# Determination of the biaxial strain in its plane at which NiCl2 (single layer) attains a specified electron affinity

Calculations with PBEsol in GPAW are carried out at several values of the biaxial strain in its plane until the electron affinity of NiCl2 (single layer) lies within 0.01 eV of 5.45 eV. Only the settings -1.2, 0, +1.2 and +2.4 % may be used for the runs.

A first run at +1.2 % gives 5.42 eV. The value falls short of the target. As one run does not reveal the direction, 0 % is tried next, giving 5.36 eV. The previous step led away from the target. Reversing direction, a run at +2.4 % yields 5.47 eV. Settings +1.2 % and +2.4 %, which are neighbours, give results either side of 5.45 eV, and neither lies within the tolerance, so no setting is found. The closest result is that of +2.4 %, namely 5.47 eV. A straight-line estimate puts the target at about +1.9 %.

All runs are summarised in the table below, in chronological order.

| strain (%) | electron affinity (eV) |
|---|---|
| 1.2 | 5.42 |
| 0 | 5.36 |
| 2.4 | 5.47 |